I searched 9 crystals of two elements for a density of 6.7 g/cm³, with a tolerance of 0.2 g/cm³, calculating one candidate at a time with WC in SIESTA. Here are the candidates with their known mean atomic mass:

| candidate | mean atomic mass (u) |
|---|---|
| AgBr (rock salt) | 93.9 |
| Si7C (R-3m) | 26.1 |
| ZrTi5 (P-6m2) | 55.1 |
| MoN (NiAs type) | 55.0 |
| FeCo3 (Cmmm) | 58.2 |
| LaPd3 (Cu3Au type) | 114.5 |
| SbF3 (Fm-3m) | 44.7 |
| CaO (rock salt) | 28.0 |
| Ga2Se3 (R-3c) | 75.3 |

For crystals of two elements, earlier results show that those with a higher mean atomic mass mostly have a higher density, so I used that to guide the choice.

The first candidate is Si7C, and its density comes out as 2.3 g/cm³. To bring the value up, Ga2Se3 is chosen for its higher mean atomic mass (75.3 u). Result: 5.7 g/cm³. Linearly, the last two results point to a mean atomic mass of about 89.8 u. The nearest remaining crystal is AgBr with 93.9 u. It comes out at 6.8 g/cm³. That matches 6.7 g/cm³, so this is the crystal I was after, found in three runs.